Here we look for a crystal with a formation energy of -1.5338 eV/atom, within 0.0700 eV/atom, among 11 crystals that contain zinc. One candidate at a time is calculated with r2SCAN using VASP. From earlier calculations we already know the mean nearest-neighbour distance of each candidate. The table lists them.

| candidate | structure | mean nearest-neighbour distance (Å) |
|---|---|---|
| Mg3Zn2Cd3Se8 | Pm | 2.5295 |
| Na6ZnSe4 | P6_3mc | 2.6950 |
| ZnAlNO | Pmc2_1 | 1.8636 |
| MgZnO2 | Pmmn | 2.1053 |
| MgHf4ZnI2N6 | I4/mmm | 2.2784 |
| Sc4ZnAs4S | R3m | 2.5418 |
| ZnHg3Te4 | Cmmm | 2.8684 |
| Mg2ZnCdTeSO2 | Pm | 2.1537 |
| Zn5HgTe6 | Cm | 2.6573 |
| Sc4Zn2CuIr | R-3m | 2.8196 |
| Zn3Al5 | P2/m | 2.7742 |

For crystals that contain zinc, earlier results show a common pattern: when the mean nearest-neighbour distance is larger, the formation energy is mostly higher as well. Let's use that to pick candidates.

The first candidate is MgZnO2, and its formation energy comes out as -2.3006 eV/atom. Because the result is too low, we choose Mg3Zn2Cd3Se8, whose mean nearest-neighbour distance of 2.5295 Å is larger. Its result is -1.0321 eV/atom. A straight line through the last two results puts the target at a mean nearest-neighbour distance of about 2.3617 Å. Among the crystals left, MgHf4ZnI2N6 comes nearest (2.2784 Å), and it gives -1.3441 eV/atom. From the last two results, a linear estimate points to a mean nearest-neighbour distance of roughly 2.1257 Å. We try Mg2ZnCdTeSO2, whose mean nearest-neighbour distance of 2.1537 Å is nearest, and obtain -1.4355 eV/atom. After four runs, it is time to take stock. The rule behind the search, together with the results we have, places the wanted mean nearest-neighbour distance between 2.1053 Å and 2.1537 Å. No candidate that is still untried lies in that range. Of everything computed, Mg2ZnCdTeSO2 came nearest, at -1.4355 eV/atom.